The volume per atom of WS2 (P6_3/mmc) should reach 18.17 Å³, within 0.02 Å³. The strain along [11-20] under uniaxial stress needed for this is found by PET-MAD-S 1.6+D3(BJ) calculations in UPET 0.3.1. Results can be obtained for 0, +1, +2 and +3 %, but not for intermediate or other settings.

We start at 0 % and obtain 17.96 Å³. The current value is too low, and stretching a crystal usually gives it more volume. The search therefore moves to +2 %, which yields 18.18 Å³. The result meets the target of 18.17 Å³ within tolerance, so the search stops here, after two runs. Interpolation between the runs places exactly 18.17 Å³ at about +1.91 %.